A target band gap among crystals of space group I-42d

Search among 13 crystals of space group I-42d for a band gap of 6.81 eV, within 0.20 eV. Each candidate is calculated separately with GLLB-SC, using GPAW 26.7.0. The crystal structures had been relaxed with PBEsol beforehand.

The mean atomic mass is already known for each candidate and is listed below.

| candidate | mean atomic mass (u) |
|---|---|
| MgGeAs2 | 61.7 |
| ZnSiP2 | 38.9 |
| LiPN2 | 16.5 |
| B2PN | 16.7 |
| InAgS2 | 71.7 |
| NaPN2 | 20.5 |
| MgSiP2 | 28.6 |
| MgCdSe2 | 73.7 |
| SiS2 | 30.7 |
| LiAlTe2 | 72.3 |
| SiO2 | 20.0 |
| CdGeP2 | 61.7 |
| ZnCl2 | 45.4 |

The choice is guided by earlier results for crystals of space group I-42d: in these, a higher mean atomic mass mostly comes with a smaller band gap.

The first candidate is MgSiP2. Its band gap comes out at 2.38 eV. To raise the result, LiPN2 is taken next, with a lower mean atomic mass of 16.5 u. It gives 6.68 eV. The tolerance is met, and the search ends with this crystal.